## ZrHf3O8 (Amm2): finding the biaxial strain in the (001) plane that gives a target band gap

To find the biaxial strain in the (001) plane at which ZrHf3O8 (Amm2) has a band gap of 5.68 eV, within 0.03 eV, a series of HSE06 calculations was run in VASP 6.6.1. Structural relaxation was carried out in advance with r2SCAN, and the values were calculated for those structures. Only the settings 0, +1, +2 and +3 % were available for the runs.

The first run, at 0 %, gives 6.09 eV.

The opening run sat at one end of the available settings, and the value it produced was too high. The remaining candidates all lie on one side, so +2 % comes next. Its result is 5.69 eV. That value is close enough to the target of 5.68 eV, and no further runs are needed.